Finding the share of Ge replaced by Si that gives PdPtGe (Pm) its target formation energy

The question for PdPtGe (Pm) is at which share of Ge replaced by Si its formation energy reaches -0.5030 eV/atom, within 0.0100 eV/atom. We answer it with PBEsol calculations in the unnamed code. We can run the calculations at 0, 33.3, 66.7 and 100 % and at no other settings.

At 100 %, the first result is -0.7464 eV/atom. Too low at the very first setting, which was already at the edge of the range. So the search can only continue on one side, and 66.7 % is the next stop. It returns -0.6759 eV/atom.

Right direction, not enough distance. The next run is further on, at 33.3 %, and gives -0.5800 eV/atom. A straight line through the last two runs reaches the target at about 6 %. The nearest available setting is 0 %, which gives -0.5024 eV/atom. That result is within the tolerance, which wraps up the search after four runs.